# Films with (110) faces that contain nitrogen: screening for a given density of states near the Fermi level

This page records a search among 9 films with (110) faces that contain nitrogen for a density of states near the Fermi level of 0.33 states/eV per atom (tolerance 0.02 states/eV per atom). Calculations were done one by one with PBE in GPAW.

I collected the mean nearest-neighbour distance of the candidates from earlier calculations in this table:

| candidate | crystal structure | film | mean nearest-neighbour distance (Å) |
|---|---|---|---|
| Ti2N(110) | I4_1/amd | 5.9 Å | 1.99 |
| HfN(110) | rock salt | 11.3 Å | 2.22 |
| V2CN(110) | P4/mmm | 8.3 Å | 2.00 |
| WMoN2(110) | I4mm | 6.0 Å | 2.01 |
| HfNbCN(110) | P4/mmm | 9.0 Å | 2.17 |
| ZrHfN2(110) | P4/mmm | 6.9 Å | 2.22 |
| CoN(110) | zinc blende | 6.0 Å | 1.79 |
| TiN(110) | rock salt | 4.5 Å | 2.06 |
| Ti2CN(110) | P4/mmm | 8.6 Å | 2.08 |

The choice follows a trend seen earlier among films with (110) faces that contain nitrogen, where a larger mean nearest-neighbour distance mostly goes with a lower density of states near the Fermi level.

1. First candidate: V2CN(110), with 0.81 states/eV per atom.
2. Since the result is above the target, I picked ZrHfN2(110), with a larger mean nearest-neighbour distance of 2.22 Å. Its result is 0.33 states/eV per atom.

This is the crystal I was looking for, so the search ends here.